At which strain along [0001] under uniaxial stress does the volume per atom of Zn3Cd2Se2S3 (R3m) come to 22.524 Å³, within 0.030 Å³? We answer this with PBEsol calculations in VASP. Runs are available at -3, -1.5, 0, +1.5 and +3 % and at no other setting.

We start at 0 % and obtain 22.671 Å³.

The value so far is too high. Since stretching a crystal usually gives it more volume, the search moves to -1.5 %, which gives 22.535 Å³. The result lies within the tolerance, which ends the search after two runs.